We search for the biaxial strain in the (001) plane that sets the volume per atom of Cr2CdS4 (spinel) to 19.42 Å³ within 0.01 Å³. Each run uses PBE in the unnamed plane-wave code. Calculations are available only at -1, -0.5, 0, +0.5 and +1 %.

We begin with 0 %, which gives 19.57 Å³.

The current result is too high. It is known that stretching a crystal usually gives it more volume. This points to −0.5 %, which yields 19.50 Å³.

A linear estimate places the target near −1.07 %. The closest available setting is −1 %. The run gives 19.42 Å³.

This is within the tolerance, so no further run is needed.